### Picking one of the crystals of space group Pm by its formation energy

Which of 12 crystals of space group Pm has a formation energy of -0.6797 eV/atom, within 0.0600 eV/atom? The formation energy is computed one candidate at a time with LDA in SIESTA.

Here are the candidates with their mean nearest-neighbour distance, taken from earlier calculations:

\begin{tabular}{lr}
\hline
candidate & mean nearest-neighbour distance (Å) \\
\hline
Sc2ZnSnN4 & 2.04 \\
Al3Ga2InAs6 & 2.45 \\
NbW3Se5S3 & 2.45 \\
Cs5RbAu2Ge8 & 2.90 \\
Pd4SiGe3 & 2.47 \\
Sc4AlInN6 & 2.17 \\
W2Mo2Se7S & 2.49 \\
ZrNb3Si4 & 2.51 \\
Zr3Si4SnS2O14 & 1.74 \\
Sn2Pb2Se3S & 2.78 \\
GaInN2 & 1.99 \\
Mg2In2HgBi & 2.97 \\
\hline
\end{tabular}

Going by past results for crystals of space group Pm, those with a larger mean nearest-neighbour distance mostly show a higher formation energy, and the candidate is chosen accordingly.

The first candidate is Sn2Pb2Se3S, with a formation energy of -0.5367 eV/atom.

Too high. A smaller mean nearest-neighbour distance should help, so ZrNb3Si4 (2.51 Å) comes next and yields -0.7231 eV/atom.

So this one matches -0.6797 eV/atom, and the search ends here.